Which strain along [0001] under uniaxial stress gives AlIn2N3 (P-3m1) a density of 7.38 g/cm³, to within 0.01 g/cm³? This is determined by calculations with PBEsol in Quantum ESPRESSO 7.5. The available settings are -2.4, -1.2, 0, +1.2 and +2.4 %, and runs at any other setting are not possible.

Starting at -1.2 % gives 7.46 g/cm³. The result so far is too high, and stretching a crystal usually lowers its density. This points to +1.2 %. Result: 7.36 g/cm³. With the target between the values at -1.2 % and +1.2 %, the next setting is 0 %, which lies between the two. The result is 7.41 g/cm³. No setting meets the tolerance. 0 % and +1.2 % are neighbours and bracket the target of 7.38 g/cm³, but neither result is close enough. The closest is +1.2 %, with 7.36 g/cm³. Linear interpolation between the two reaches 7.38 g/cm³ at about +0.7 %.